Suppose we need the volume per atom of Ge (P6_3/mmc) to be 24.3 Å³, to within 0.1 Å³. At which biaxial strain in the (0001) plane does that happen? Calculations with SevenNet-l3i5 in SevenNet 0.13.0 can tell us. Keep in mind that runs can only be done at the following settings: 0, +1.2, +2.4 and +3.6 %.

As a first run, we take 0 %. This gives 23.9 Å³.

So far the value is too low. Since stretching a crystal usually gives it more volume, the next setting should lie on the side this points to, so we try +2.4 %. It gives 24.6 Å³.

Next, we draw a straight line through the last two points. It meets the target near +1.4 %, so we run at +1.2 %, the closest setting, and get 24.3 Å³.

Here the search is complete: +1.2 % gives 24.3 Å³, which meets the target. In total, three runs were needed.